**Biaxial strain in the (0001) plane as a control on the strain normal to the plane of HgSe (P3_221)**

We want the strain normal to the plane of HgSe (P3_221) at 1.0 %, within 0.1 %. Calculations with SevenNet-l3i5+D3(BJ) in SevenNet tell us which biaxial strain in the (0001) plane achieves this. We treat the settings as a discrete list: -1, -0.5, +0.5 and +1 %. A run at any value outside this list is not possible.

At +0.5 %, our first run yields −0.5 %.
The last value is too low, and a crystal that is stretched in a plane usually gets thinner across it. So we step to −1 %, where the calculation returns 1.1 %.
This is within the tolerance, so the search stops here.